We searched for the pressure that brought the mean nearest-neighbour distance of NaTaO3 (cubic perovskite) to 2.081 Å, within 0.002 Å, using LDA calculations in VASP. The available settings were 0, 4, 8 and 16 GPa, and no runs were made at other values.

We started at 0 GPa, which gave 2.125 Å. Because pressure usually brings the atoms closer together, a value that was too high pointed towards 8 GPa. The run at 8 GPa gave 2.101 Å. A linear estimate from the last two runs put the target at about 14.7 GPa, so we ran at 16 GPa, the closest setting available. It gave 2.080 Å. With this result inside the tolerance, the search was complete after three runs.